Among 12 point defects in crystals that contain nitrogen, a crystal with a defect formation energy of 4.72 eV, within 0.30 eV, is sought. Each candidate is calculated in turn with PBEsol using VASP.

The table lists the outward shift of the neighbours of the candidates, as obtained in earlier calculations.

| candidate | crystal structure | defect | mean outward shift of neighbours (Å) |
|---|---|---|---|
| GaIn3N4 | P-43m | In vacancy, cell of 31 atoms | 0.17 |
| TaW2N3 | R32 | N vacancy, cell of 23 atoms | -0.01 |
| GaIn2N3 | P3m1 | In vacancy (site 1 of 4), cell of 35 atoms | 0.13 |
| Sc3Al3GaIn4BN12 | P3 | N vacancy (site 1 of 8), cell of 23 atoms | 0.51 |
| TiN | I4/mmm | Ti vacancy, −1% biaxial strain in the (001) plane, cell of 31 atoms | 0.03 |
| Ga2AsN | P-4m2 | Ga vacancy, cell of 31 atoms | 0.33 |
| Sc4InN5 | R-3m | N vacancy (site 1 of 3), cell of 29 atoms | 0.10 |
| YScN2 | P4/mmm | Sc-on-Y antisite, cell of 32 atoms | -0.06 |
| Y2Sc2InN5 | C2/m | Y-on-Sc antisite, cell of 30 atoms | 0.07 |
| Ti4In2CN | P-3m1 | In vacancy, cell of 31 atoms | 0.00 |
| InAlN2 | P3m1 | N vacancy (next to 1 Al and 3 In), cell of 35 atoms | -0.07 |
| Al2Ga2PN3 | P3m1 | Ga vacancy (4-fold site), cell of 31 atoms | 0.13 |

The choice of candidates follows a trend seen in earlier results for point defects in crystals that contain nitrogen, where a larger outward shift of the neighbours mostly goes with a higher defect formation energy. Candidate 1 is the N vacancy in InAlN2, and the result is 1.92 eV. Since the value falls short of the target, a crystal with a larger outward shift of the neighbours is chosen next. This is the Ga vacancy in Al2Ga2PN3, at 0.13 Å, which gives 4.81 eV. This crystal therefore meets the criterion, and the search stops after two runs.